Finding the biaxial strain in the (001) plane that gives Ti2NbVO8 (Cm) the wanted mean nearest-neighbour distance

Question: at which biaxial strain in the (001) plane does Ti2NbVO8 (Cm) reach a mean nearest-neighbour distance of 1.8489 Å, to within 0.0010 Å? The answer comes from PBEsol calculations run in VASP 6.6.1. The available runs cover -2, -1, 0, +1 and +2 %, and nothing in between or beyond.

The first run, at 0 %, gives 1.8615 Å. The value so far is too high. Since stretching a crystal usually moves its atoms apart, the next setting to try is -2 %, which gives 1.8463 Å.

Somewhere between -2 % and 0 % the target is reached. A run at -1 %, in that range, gives 1.8535 Å. No setting hits the target of 1.8489 Å. The results for -2 % and -1 %, which are neighbours, lie on either side of it, but neither is within the tolerance. The closer of the two is -2 %, with 1.8463 Å. A straight line between the two results reaches the target at about -1.6 %.